Which of 12 films that contain tantalum has a density of states near the Fermi level of 0.706 states/eV per atom, within 0.020 states/eV per atom? We calculated the density of states near the Fermi level one candidate at a time with PBE in the unnamed code.

Earlier calculations provide the mean nearest-neighbour distance for the candidates, as summarised in the table.

```
candidate          crystal structure                     film  mean nearest-neighbour distance (Å)
ZrTaIr2Si2(100)               Pmn2_1                    3.9 Å                                2.501
TaN(11-20)                         –  10 Å, Ta at the surface                                2.172
Ta4Nb2SiC5(100)                    –  10 Å, Nb at the surface                                2.169
TaWMo2(010)                     Cmm2                    4.6 Å                                2.585
ZrTi2TaSi4(010)                    –  14 Å, Ta at the surface                                2.518
Ta3Nb3P2C4(10-10)                  –    8 Å, P at the surface                                2.260
Ta3Nb2N5(11-20)                    –   7 Å, Nb at the surface                                2.154
ScTaFeCo(110)                   P4mm                    8.7 Å                                2.527
ZrTa2N3(10-10)                 P-62m                   13.7 Å                                2.101
TiTa3(110)                     Fm-3m                    9.3 Å                                2.746
Ta6C2N(11-20)                   P312                   10.8 Å                                2.120
HfTaNb2N4(11-20)                P3m1                    7.5 Å                                2.108
```

Among films that contain tantalum, a larger mean nearest-neighbour distance has mostly gone with a higher density of states near the Fermi level in earlier results, and this guides which candidate to try.

1. The search began with Ta3Nb2N5(11-20), with a result of 0.532 states/eV per atom.
2. The result is under the target, so the next choice was Ta3Nb3P2C4(10-10), with its larger mean nearest-neighbour distance of 2.260 Å. It gives 0.617 states/eV per atom.
3. The value is below the target, and the next candidate therefore has a larger mean nearest-neighbour distance. For ZrTaIr2Si2(100), with 2.501 Å, the result is 0.705 states/eV per atom.

The target, 0.706 states/eV per atom, is thus matched within the tolerance, and the search ends with this crystal after three runs.